The aim is to find, among 12 crystals that contain tantalum, one with a Debye temperature of 265.01 K within 10.00 K. Candidates are calculated one after the other with PBEsol in GPAW. For each candidate, the mean nearest-neighbour distance from earlier calculations is given in the table.

| candidate | mean nearest-neighbour distance (Å) |
|---|---|
| ZrTaGe2 (R-3m) | 2.631 |
| YScTa2O8 (P2) | 1.965 |
| LuTa2AlO8 (Immm) | 1.963 |
| TaFe (CsCl type) | 2.628 |
| Ta7Ag (Im-3m) | 2.830 |
| TaSe4 (P4/mcc) | 2.566 |
| TaNbTe8 (P422) | 2.861 |
| YTaSi2O8 (I-4m2) | 1.728 |
| Ta2WB6 (R-3m) | 1.958 |
| TiTaGe2 (P4mm) | 2.649 |
| CaTaNO2 (P4/mmm) | 2.154 |
| Ta3Si2Ge4 (C222) | 2.603 |

Among crystals that contain tantalum, a larger mean nearest-neighbour distance has mostly gone with a lower Debye temperature in earlier results, and the search uses this as a guide.

1. Starting with LuTa2AlO8, the result is 493.10 K.
2. Being above the target, this calls for a larger mean nearest-neighbour distance. TaSe4, at 2.566 Å, gives 262.18 K.

This result lies within the tolerance, so this crystal is the one looked for.